Choice of biaxial strain in the (0001) plane for a target volume per atom of Si3Ge4Sn (P3m1)

Runs with MACE-MPA-0 in MACE determine at which biaxial strain in the (0001) plane the volume per atom of Si3Ge4Sn (P3m1) comes to 23.553 Å³, within 0.060 Å³. Runs can be made at 0, +1.2, +2.4 and +3.6 % and at no other settings.

Starting at +2.4 %, the result is 24.371 Å³. As the value is too high and stretching a crystal usually gives it more volume, the next run uses +1.2 %. The result is 23.939 Å³.

A straight line through the two latest results meets the target near +0.1 %, so 0 % is run next. It gives 23.522 Å³. The result is within tolerance, which ends the search after three runs.

The table lists every run above in the order carried out.

```
strain (%)  volume per atom (Å³)
2.4                       24.371
1.2                       23.939
0                         23.522
```